Search for the biaxial strain in the (10-10) plane at which ScGaIn2O6 (R3) reaches a set band gap

Using VASP 6.6.1 with PBEsol, I determine at which biaxial strain in the (10-10) plane the band gap of ScGaIn2O6 (R3) is 2.33 eV, to within 0.01 eV. I can run the calculations only at the following settings: -3, -1.5, 0, +1.5 and +3 %.

My first calculation is at +3 %, with a result of 2.03 eV. Because the starting setting was already at the edge of the range and its result was too low, the search can only move in one direction. I take 0 % and obtain 2.33 eV. That meets the target of 2.33 eV within the tolerance, and the search ends after two runs.